### Identifying a crystal with a given density of states near the Fermi level among films with (100) faces that contain nitrogen

To determine which of 11 films with (100) faces that contain nitrogen has a density of states near the Fermi level of 0.972 states/eV per atom (tolerance 0.020 states/eV per atom), successive PBE calculations were performed in the unnamed plane-wave code, one candidate at a time.

Prior calculations have established the mean nearest-neighbour distance of all the candidates, and we summarise them as follows.

| candidate | crystal structure | film | mean nearest-neighbour distance (Å) |
|---|---|---|---|
| Hf3Ti2N5(100) | C2/m | 13.6 Å | 2.12 |
| ZrHf3N4(100) | Imm2 | 7.9 Å | 2.17 |
| Ti2Mo2CN(100) | I-4m2 | 8.5 Å | 2.02 |
| AlFe6AsN2(100) | I-42m | 5.2 Å | 1.93 |
| Nb2CN(100) | Imm2 | 7.5 Å | 2.14 |
| ZrHfN(100) | Pmn2_1 | 6.6 Å | 2.14 |
| TaWN2(100) | Imm2 | 4.4 Å | 2.10 |
| VRuN(100) | I-4m2 | 4.0 Å | 1.98 |
| ZrHfCN(100) | Pmn2_1 | 4.8 Å | 2.11 |
| HfTi5N6(100) | C2/m | 6.5 Å | 2.10 |
| TiNb3N4(100) | Imm2 | 4.4 Å | 2.07 |

The selection relied on a trend seen in earlier results for films with (100) faces that contain nitrogen, in which a larger mean nearest-neighbour distance usually accompanies a lower density of states near the Fermi level.

1. TaWN2(100) was calculated first, with a density of states near the Fermi level of 0.910 states/eV per atom.
2. The result lies below the target. The next candidate, TiNb3N4(100), has a smaller mean nearest-neighbour distance (2.07 Å) and gave 0.778 states/eV per atom.
3. The result for TiNb3N4(100) moved away from the target, contrary to the rule of thumb, which indicates that the mean nearest-neighbour distance is not the only factor. The search was nevertheless continued. To raise the value, a candidate with a smaller mean nearest-neighbour distance was selected. VRuN(100), with 1.98 Å, gave 0.925 states/eV per atom.
4. A straight line through the last two results places the target at a mean nearest-neighbour distance of about 1.95 Å. Of the remaining candidates, AlFe6AsN2(100) (1.93 Å) comes closest, and it gave 0.975 states/eV per atom.

As the value lies within the tolerance, this is the crystal sought, found after four runs.